Crystals of three elements: identification of a crystal with a specified volume per atom

Among 11 crystals of three elements, a crystal with a volume per atom of 6.796 Å³, within 0.600 Å³, was sought. The volume per atom was calculated for one candidate at a time with LDA in VASP 6.6.1.

The mean atomic mass of each candidate, known beforehand, is listed below.

```
candidate          mean atomic mass (u)
CoNi2Si6 (Immm)                   38.31
Lu2MgO4 (I4/mmm)                  62.61
Sr2HN (R-3m)                      47.56
SrAg2Sn2 (I4/mmm)                108.16
AlBN2 (R-3m)                      16.45
In3As2P (I-4m2)                   87.55
Ti3MoC4 (I4/mmm)                  35.95
Ge2SeS (R-3m)                     64.07
Hg2GeSe4 (Aem2)                  112.81
MgZnO2 (R3m)                      30.42
La2CeIr9 (R3m)                   178.99
```

For crystals of three elements, earlier results indicate that the volume per atom tends to be larger when the mean atomic mass is higher. This was used to select the next candidate.

For CoNi2Si6, the first candidate, the calculated volume per atom is 12.521 Å³.

The value lies above the target. AlBN2, whose mean atomic mass is lower at 16.45 u, was calculated next and gives 6.656 Å³.

With this result within the tolerance, the search is complete. It required two runs.